Among 9 crystals that contain nitrogen, a crystal is sought whose shear modulus is 194 GPa, within 7 GPa. Each candidate is calculated in turn with PBE, using the unnamed plane-wave code. Earlier calculations give the volume per atom of each candidate, listed below.

| candidate | structure | volume per atom (Å³) |
|---|---|---|
| Nb2WCN2 | P3m1 | 10.84 |
| TaNbN2 | Pc | 10.94 |
| La4N2O3 | Pnnm | 17.75 |
| TaNb2N3 | P-6m2 | 10.94 |
| AlIn6N7 | C2/m | 12.44 |
| Sc4CN3 | Pm-3m | 11.80 |
| TaNb2CN2 | Imm2 | 11.05 |
| Ca3Mg3N4 | P2/m | 16.16 |
| Al2GaIn3N6 | C2/m | 10.93 |

For crystals that contain nitrogen, previous results indicate that the shear modulus is mostly lower where the volume per atom is larger. Candidates are chosen accordingly. Starting with Ca3Mg3N4, the result is 40 GPa. The value lies below the target. The next candidate has a smaller volume per atom: Al2GaIn3N6, at 10.93 Å³, which gives 111 GPa. As the value is below the target, Nb2WCN2 is tried next, having a smaller volume per atom (10.84 Å³). It yields 221 GPa. Status: no match. Wanted volume per atom: between 10.84 Å³ and 10.93 Å³, as inferred from the results so far and the search rule. Untried candidates in that range: none. Closest result: Nb2WCN2, 221 GPa.